This search runs through 13 crystals of space group P3m1 one at a time, calculating the minimum direct gap with optB88-vdW in CP2K 2026.2, until one gives 3.3 eV within 0.1 eV. Before these calculations, all structures had been relaxed with PBEsol. The mean atomic mass of every candidate is already known and is listed below.

<table>
<tr><th>candidate</th><th>mean atomic mass (u)</th></tr>
<tr><td>HfSi5C6</td><td>33</td></tr>
<tr><td>Al2GaP3</td><td>36</td></tr>
<tr><td>AlTlAsP</td><td>84</td></tr>
<tr><td>SrAlGeH</td><td>47</td></tr>
<tr><td>LaYO3</td><td>55</td></tr>
<tr><td>HfSi4C5</td><td>35</td></tr>
<tr><td>Al3AsP2</td><td>36</td></tr>
<tr><td>Mg3Cd5SeS7</td><td>59</td></tr>
<tr><td>Sc3Al2GaN6</td><td>29</td></tr>
<tr><td>ZnCdTe2</td><td>108</td></tr>
<tr><td>Si5GeC6</td><td>24</td></tr>
<tr><td>Al2GaIn3N6</td><td>46</td></tr>
<tr><td>Si4SnC5</td><td>29</td></tr>
</table>

The choice of the next candidate follows a trend from earlier results for crystals of space group P3m1: where the mean atomic mass is higher, the minimum direct gap is mostly smaller.

The calculation for Al2GaP3 comes first and yields 2.1 eV. The value is too low. The candidate Si5GeC6 has a lower mean atomic mass, 24 u, and its result is 3.3 eV. With this result inside the tolerance, the crystal is identified and the search is complete after two runs.